### Which of the crystals that contain ruthenium has the wanted density

Among 11 crystals that contain ruthenium, we look for one with a density of 5.90 g/cm³, within 0.30 g/cm³. Each candidate is calculated in turn with PBE in VASP.

The table below gives the known mean atomic mass of every candidate.

```
candidate     structure  mean atomic mass (u)
Y3ScRu4           Im-3m                  89.5
Ta5Ru             P-6m2                 167.6
Ru2Pb            P6/mmm                 136.4
In4Ru             F-43m                 112.1
RuS2               Pa-3                  55.1
NbRu             P4/mmm                  97.0
IrRu2          fluorite                 131.5
Ru2Mo      antifluorite                  99.4
TaRu4          P6_3/mmc                 117.0
K3RuP             Pm-3m                  49.9
SrDy3Ru          P6/mmm                 135.2
```

Within crystals that contain ruthenium, earlier results link a higher mean atomic mass to a higher density in most cases. This points the search to the next candidate. The calculation for Ru2Pb, the first candidate, gives 12.75 g/cm³. To lower the result, we choose Y3ScRu4, whose mean atomic mass of 89.5 u is lower. The calculation gives 7.83 g/cm³. This is too high, so a crystal with a lower mean atomic mass is next: RuS2, with 55.1 u. It gives 6.10 g/cm³. This result lies within the tolerance, which identifies the crystal being searched for.